### Crystals of space group Pm screened for a target minimum direct gap

Which of the 9 crystals of space group Pm reaches a minimum direct gap of 1.309 eV, within 0.070 eV? The candidates are calculated in turn with r2SCAN+rVV10, using the unnamed code. The crystal structures had been relaxed with PBEsol before these calculations.

The following table gives the known mean atomic mass of every candidate.

```
candidate  mean atomic mass (u)
Ag6WGeS8                   72.5
HfTiSi4N8                  32.2
HfSi4PbN8                  43.6
HfSi4GeN8                  34.0
CrAg6GeS8                  64.3
ZrHfSi4N8                  35.3
Ag6MoGeS8                  67.0
HfSiGe2O8                  40.0
HfSi4CN8                   29.6
```

The choice is guided by earlier results for crystals of space group Pm, which show that those with a higher mean atomic mass mostly have a smaller minimum direct gap.

The first candidate is HfSiGe2O8, and its minimum direct gap comes out as 2.495 eV. This is too high, so a crystal with a higher mean atomic mass is chosen next: Ag6MoGeS8, with a mean atomic mass of 67.0 u. It gives 1.015 eV. A linear estimate from the last two results suggests a mean atomic mass of about 61.6 u. The closest remaining candidate is CrAg6GeS8, at 64.3 u, which yields 0.625 eV. The result for CrAg6GeS8 moved away from the target, against the rule of thumb, so the mean atomic mass is not all that counts. The search continues. Since the value lies below the target, HfSi4PbN8 follows, with its lower mean atomic mass of 43.6 u. It yields 1.360 eV. With this value the target of 1.309 eV is met within the tolerance, and this crystal is taken as the one sought.